**Selecting from crystals of space group P-42m by bulk modulus**

This section searches 12 crystals of space group P-42m for one with a bulk modulus of 219.93 GPa, within 8.00 GPa, calculating one candidate at a time with PBE in the unnamed code.

From earlier calculations, the mean nearest-neighbour distance of every candidate is already known, as listed below.

\begin{tabular}{lr}
\hline
candidate & mean nearest-neighbour distance (Å) \\
\hline
Ga2HgS4 & 2.3596 \\
LiCuS & 2.4150 \\
GeSnC14 & 1.6841 \\
Si14GeC & 2.2388 \\
Na2CuAgI4 & 2.7924 \\
Sc2HgS4 & 2.4776 \\
GeSnC6 & 1.7729 \\
Zn2CdSb2P4 & 2.6025 \\
Li6WSnS8 & 2.3756 \\
NaCuAg2I4 & 2.7596 \\
ScAlB2N4 & 1.7443 \\
Si14GePb & 2.3972 \\
\hline
\end{tabular}

Guiding the choice is a trend seen in earlier results for crystals of space group P-42m: a larger mean nearest-neighbour distance mostly goes with a lower bulk modulus.

Starting with NaCuAg2I4, the calculation gives 22.68 GPa.

Since the result is too low, the next candidate has a smaller mean nearest-neighbour distance. GeSnC6, with 1.7729 Å, gives 219.34 GPa.

Since the result falls within the tolerance of the target, this crystal is the answer and the search ends.